### A target band gap among crystals that contain selenium

Among 8 crystals that contain selenium, I looked for one with a band gap of 1.28 eV, give or take 0.05 eV. Each candidate was calculated separately with HSE06+D3(BJ)-ATM in the unnamed code. The crystal structures were relaxed beforehand with a different method, PBE. These are the candidates, along with their mean atomic mass, which is already known:

```
candidate          mean atomic mass (u)
InCuSe2 (I-42d)                   84.08
HfPtSe2S2 (Imm2)                  99.27
Zn3CdSe2S2 (P3m1)                 66.33
GaCuSeS (Cc)                      61.08
Zr3TiSe8 (Amm2)                   79.44
ZnSe (P6_3mc)                     72.18
ZnCdTeSe (R3m)                    96.09
Zn2SeS (P3m1)                     60.45
```

The earlier results for crystals that contain selenium point to a trend: a higher mean atomic mass mostly goes along with a smaller band gap. That's what guides the choice here.

Starting with Zn2SeS, the calculated band gap is 2.46 eV. Too high. Moving to a higher mean atomic mass, the next candidate is InCuSe2 (84.08 u), which gives 0.62 eV. The linear estimate from the last two results is a mean atomic mass of about 75.60 u. ZnSe comes closest among those left, with 72.18 u, and gives 2.28 eV. A straight-line fit to the last two points suggests a mean atomic mass of about 79.35 u. That makes Zr3TiSe8 (79.44 u) the best remaining pick, and it comes out at 1.29 eV. This crystal fits 1.28 eV, which means the search is over after four runs.